At which pressure does the volume per atom of Bi2Sb2Te3Se3 (Cm) reach 29.75 Å³, within 0.10 Å³? This is answered with PBE+D3(BJ) calculations in Quantum ESPRESSO 7.5. The accessible settings are limited to 0, 1.5, 3 and 4.5 GPa, and no intermediate values can be run.

Starting at 4.5 GPa, the result is 27.34 Å³. So far the result is too low, and pressure lowers the volume per atom. This points to 1.5 GPa as the next setting, which yields 28.77 Å³. A straight line through the last two runs reaches the target at about -0.6 GPa. The nearest available setting is 0 GPa, which gives 29.74 Å³. This is within the tolerance of the target, and the search ends.

Below, each run described above appears in the sequence in which it was performed.

| pressure (GPa) | volume per atom (Å³) |
|---|---|
| 4.5 | 27.34 |
| 1.5 | 28.77 |
| 0 | 29.74 |